At which biaxial strain in the (001) plane does the strain normal to the plane of MgF2 (rutile) reach -0.32 %, within 0.06 %? Calculations with PET-MAD-S 1.6+D3(BJ) in UPET answer this. The data set covers -1, -0.5, +0.5 and +1 % and no other settings.

Run 1 is at +1 %. The result is -0.62 %.

Because a crystal that is stretched in a plane usually gets thinner across it, a value that is too low calls for a move to -0.5 %. The run with -0.5 % gives 0.33 %.

Drawing a straight line through the last two results puts the target near +0.53 %. The closest setting we can use is +0.5 %. The result is -0.32 %.

The target is met within the tolerance. The search ends after three runs.

Below is the full list of runs, in the order they were made.

```
strain (%)  normal strain (%)
1                       -0.62
-0.5                     0.33
0.5                     -0.32
```